Which of 12 crystals that contain iron has a degree of spin polarisation near the Fermi level of 30 %, within 2 %? Candidates are calculated one at a time with PBE+D3(BJ) in GPAW 26.7.0.

The mean atomic mass is available for all candidates beforehand:

| candidate | structure | mean atomic mass (u) |
|---|---|---|
| Fe4Te3S | P4mm | 79.8 |
| MnFeTeSe | Pmm2 | 79.3 |
| FeCoO4 | P2/m | 29.8 |
| FeSbS4 | P3m1 | 51.0 |
| Fe2AsCl | P4mm | 55.5 |
| Fe2AsI | P4mm | 78.4 |
| Fe2PBr | P4mm | 55.6 |
| Fe4Te3S | Pmm2 | 79.8 |
| FeTe | P4/nmm | 91.7 |
| VFeTe2S2 | Cm | 71.0 |
| NbFeAs2Cl2 | P-6m2 | 61.6 |
| Fe4TeS3 | P4mm | 55.9 |

In earlier results on crystals that contain iron, mean atomic masses and degrees of spin polarisation near the Fermi level mostly move in opposite directions, a higher mean atomic mass going with a lower degree of spin polarisation near the Fermi level. The search relies on this. Fe4Te3S (Pmm2) comes first and gives 2 %. The result lies below the target, so the search moves to a lower mean atomic mass. Fe4TeS3, at 55.9 u, gives 7 %. Next, with a lower mean atomic mass: FeCoO4 (29.8 u), giving 86 %. Linear estimate: mean atomic mass of about 48.3 u. Nearest remaining candidate: FeSbS4 (51.0 u), giving 54 %. Since the value is too high, the next candidate is Fe2PBr, whose mean atomic mass is higher (55.6 u). Result: 21 %. The linear estimate from the last two results is a mean atomic mass of about 54.3 u. The closest candidate left is Fe2AsCl, at 55.5 u, which gives 23 %. After six runs, the search stops with no crystal found. The results and the guiding rule place the required mean atomic mass between 51.0 u and 55.5 u. None of the remaining candidates lies there, and the nearest value obtained is 23 %, for Fe2AsCl.